The target is a formation energy of -0.564 eV/atom, with a tolerance of 0.100 eV/atom. We compute candidates from 13 crystals of space group I4/mmm one after the other, using PBE in CP2K.

The table below lists the mean nearest-neighbour distance of each candidate from earlier calculations.

```
candidate   mean nearest-neighbour distance (Å)
ScCu2PS2                                 2.4325
CaPd2P2                                  2.5055
Al3Mo                                    2.6913
Li3In                                    2.9705
Co3Ru2Si10                               2.3520
SrPd2Ge2                                 2.7313
Bi4As                                    3.2278
Zr2NbO6                                  2.1923
LaReBiSb                                 3.0325
Ba2HfO4                                  2.2774
Al2Pt                                    2.5945
CaReBiSb                                 2.9804
Li3Zn                                    2.8190
```

Earlier results indicate that, among crystals of space group I4/mmm, the formation energy is mostly higher when the mean nearest-neighbour distance is larger. We let this guide the search.

We begin with Ba2HfO4 and find -3.195 eV/atom. This is too low, so we take a crystal with a larger mean nearest-neighbour distance next: LaReBiSb, whose mean nearest-neighbour distance is 3.0325 Å. It gives 0.011 eV/atom. From a linear estimate through the last two points, the target lies at a mean nearest-neighbour distance of about 2.8971 Å. Li3In, at 2.9705 Å, comes closest and returns -0.248 eV/atom. Too high. Next comes Li3Zn, with a smaller mean nearest-neighbour distance of 2.8190 Å. We obtain -0.109 eV/atom. For Li3Zn the value moves the wrong way. The mean nearest-neighbour distance guides the search only in part, and we continue. Since the result is too high, we go to a smaller mean nearest-neighbour distance: SrPd2Ge2, at 2.7313 Å, gives -0.648 eV/atom. This crystal matches the target of -0.564 eV/atom, and the search stops after five runs.